The question is which pressure brings the lattice parameter c of ScGaCu2O4 (P-3m1) to 11.347 Å within 0.004 Å. I calculate this with PBEsol in VASP 6.6.1. Only the settings 0, 3, 6 and 12 GPa can be calculated here.

At 0 GPa, the first result is 11.390 Å. So far the result is too high, and pressure usually shortens the lattice parameters. I therefore tried 3 GPa next and got 11.367 Å. A linear estimate gives about 5.6 GPa. The nearest setting to that is 6 GPa, where the result is 11.346 Å. This falls within the tolerance, so I ended the search.